**Search for a specific elastic constant C11 among crystals that contain zinc**

The question is which of 14 crystals that contain zinc has an elastic constant C11 of 179.63 GPa, within 8.00 GPa. The elastic constant C11 was calculated for one candidate at a time, with SevenNet-l3i5 in SevenNet.

Earlier calculations provide the formation energy for every candidate, as shown in the following table.

| candidate | structure | formation energy (eV/atom) |
|---|---|---|
| MgZnSi2O6 | R3 | -2.411 |
| TiZnCS | R3m | -0.098 |
| ZnO | P6_3mc | -1.437 |
| MgZn4S5 | R3m | -0.933 |
| MgZnSe2 | R-3m | -0.795 |
| ZnCd4O5 | R-3m | -1.051 |
| ZnSiN2 | P3m1 | -0.505 |
| ZnCuO2 | P-4m2 | -0.858 |
| Zn2CdHg3S6 | P3m1 | -0.413 |
| ZnAu | CsCl type | -0.217 |
| CaZnCdO3 | P3m1 | -1.698 |
| ZnCuS2 | P3m1 | -0.441 |
| Ca3ZnO4 | Pm-3m | -2.486 |
| Sc2ZnSi | P4/mmm | -0.566 |

The choice of the next candidate is guided by earlier results for crystals that contain zinc, in which a higher formation energy mostly coincided with a lower elastic constant C11.

Starting with Sc2ZnSi, the result is 88.79 GPa. Since the result is below the target, I chose a crystal with a lower formation energy, namely ZnO (-1.437 eV/atom), which gave 190.90 GPa. Since the result is above the target, I chose a crystal with a higher formation energy, namely ZnCd4O5 (-1.051 eV/atom), which gave 176.08 GPa. That matches the target of 179.63 GPa, so this crystal is the one looked for.